The goal is a volume per atom of 21.620 Å³ for NbCu3Se2S2 (Cmm2), within 0.040 Å³. We look for the biaxial strain in the (001) plane that gives it. The runs use r2SCAN in GPAW. There are runs at -1, -0.5, 0, +0.5 and +1 %. Those are the only settings we can use.

At 0 %, the first run gives 21.773 Å³.

The value came out too high. What we know is that stretching a crystal usually gives it more volume. So -0.5 % is the sensible next step. It gives 21.594 Å³. This is close enough to 21.620 Å³. We are done, after two runs.